**Selection of crystals of space group R3m by minimum direct gap**

Among 10 crystals of space group R3m, a crystal with a minimum direct gap of 0.64 eV within 0.06 eV is sought. The minimum direct gap is obtained for one candidate after another from optB88-vdW calculations in SIESTA. The crystal structures used here had previously been relaxed with PBE.

Each candidate is listed below together with its known mean atomic mass.

| candidate | mean atomic mass (u) |
|---|---|
| Al2Ga3P5 | 41.8 |
| GeSn4Te4S | 109.0 |
| InGaZnO4 | 44.8 |
| BaSrTi2O6 | 41.7 |
| ZnSiN2 | 30.4 |
| LiAlS2 | 24.5 |
| Zn2Cd2Te3Se | 102.2 |
| LiGaS2 | 35.2 |
| ZnAlGaO4 | 32.3 |
| LiInS2 | 46.5 |

Within crystals of space group R3m, earlier results show a smaller minimum direct gap for most of those with a higher mean atomic mass. This serves as a guide in choosing among the candidates.

A first calculation, for GeSn4Te4S, gives 0.43 eV. With the result too low, a candidate with a lower mean atomic mass is selected, namely LiInS2 at 46.5 u. It yields 0.61 eV. The search is therefore complete, with this crystal as the result after two runs.